The question is which of 12 crystals of space group P4/mmm has a maximum zone-centre phonon frequency without LO shift of 682.2 cm⁻¹, to within 30.0 cm⁻¹. To answer it, we calculate the maximum zone-centre phonon frequency without LO shift candidate by candidate, using SevenNet-l3i5 in SevenNet 0.13.0. Each candidate's mean nearest-neighbour distance is known from earlier calculations, as shown in this table:

| candidate | mean nearest-neighbour distance (Å) |
|---|---|
| LuAl2BiO6 | 2.02 |
| Ce3ZrO8 | 2.32 |
| IrRu | 2.71 |
| Ba3HfTi2O9 | 2.19 |
| Ta2AlRu3 | 2.69 |
| Sc2AlRuO6 | 1.99 |
| MnNi3N | 2.02 |
| Fe7NiN2 | 2.00 |
| La2MgGeO6 | 2.06 |
| NiRuGe2 | 2.57 |
| BaZrAl2O6 | 2.02 |
| SrCa2Zr3O9 | 2.25 |

Earlier results for crystals of space group P4/mmm show that those with a larger mean nearest-neighbour distance mostly have a lower maximum zone-centre phonon frequency without LO shift. We use this to guide our choice.

1. Our first candidate, NiRuGe2, gives 198.0 cm⁻¹.
2. That is too low, so next we try a crystal with a smaller mean nearest-neighbour distance: La2MgGeO6, whose mean nearest-neighbour distance is 2.06 Å. It gives 701.5 cm⁻¹.

We have found our crystal, so the search is finished.